This memo tracks a search: for MoS2 (P6_3/mmc), what number of layers brings the band gap to 1.873 eV within 0.007 eV? Each run uses non-SCC DFTB+LJ in DFTB+. The crystal structures had been relaxed beforehand with rev-vdW-DF2. For this study, runs are limited to 1, 2, 3 and 5 layers, with nothing in between.

First up is 3 layers, giving 1.894 eV. That is too high, and one run does not show which way to move, so the second run goes at 2 layers. It gives 1.937 eV. Wrong direction. We turn around and run 5 layers, which gives 1.877 eV. That is inside the tolerance, so the search stops here after three runs.